This search looked for a crystal among 9 crystals that contain rubidium with a minimum direct gap of 3.3 eV, within 0.1 eV. The minimum direct gap was computed one candidate at a time, with r2SCAN+rVV10 in VASP 6.6.1. Before these calculations, all structures had been relaxed with PBE. For all candidates, the mean atomic mass was already available, as shown in the table.

```
candidate   structure  mean atomic mass (u)
Rb2TaNbO6      P4/mmm                  54.1
RbBiF6            R-3                  51.1
Cs2RbLaCl6      Fm-3m                  70.3
CsRbLi4Cl6       C2/m                  38.2
CsRbLi4I6        C2/m                  84.0
RbKAu2        Heusler                 129.6
Rb4P3Br3           Cm                  67.5
CsRbLi4Br6       C2/m                  60.5
Rb2Mg2BiSb       P4mm                  91.7
```

Among crystals that contain rubidium, a higher mean atomic mass had mostly come with a smaller minimum direct gap in earlier results, so this trend was followed when picking candidates. For the first candidate, Rb2TaNbO6, the minimum direct gap was 2.2 eV. Since the result was below the target, I moved to a lower mean atomic mass and took CsRbLi4Cl6 (38.2 u). This gave 5.8 eV. The last two results, joined by a straight line, pointed to a mean atomic mass of about 49.2 u. The next candidate was therefore RbBiF6, with 51.1 u, and it gave 3.4 eV. The result was within the tolerance, so this crystal was the one looked for.